Runs with PBEsol in VASP are used to locate the biaxial strain in the (100) plane at which the maximum atomic spin moment of Ti2TaVS8 (Cmm2) equals 0.96 μB, within 0.01 μB. Available settings for the runs: 0, +0.5, +1 and +1.5 %. No other values can be run.

The first calculation, at 0 %, yields 0.83 μB. The starting setting was the end of the available range, and its value was too low. The search can move in one direction only. Next: +0.5 %, giving 0.90 μB. A straight line through the last two runs reaches the target at about +0.93 %. Nearest available setting +1 %: 0.96 μB. The target was 0.96 μB, and this result is within tolerance. Done.